## Search over pressure for a target band gap in HfO2 (rutile)

The question here is at which pressure the band gap of HfO2 (rutile) reaches 3.98 eV, within 0.01 eV. We answer it with calculations using PBE in Elk. Calculations are available only at the following settings: 0, 3, 6 and 12 GPa.

The search begins with a run at 0 GPa. The result is 3.94 eV. The first run was made at an extreme setting, and the result was below the target. Only one side of the range is left to try. With 6 GPa the value is 4.02 eV.

The last two runs, joined by a straight line, point to about 3.0 GPa. The nearest available setting is 3 GPa. It gives 3.98 eV. The result lies within the tolerance, and no further runs are needed.

The following table gathers the runs discussed above and keeps the order in which they were made.

| pressure (GPa) | band gap (eV) |
|---|---|
| 0 | 3.94 |
| 6 | 4.02 |
| 3 | 3.98 |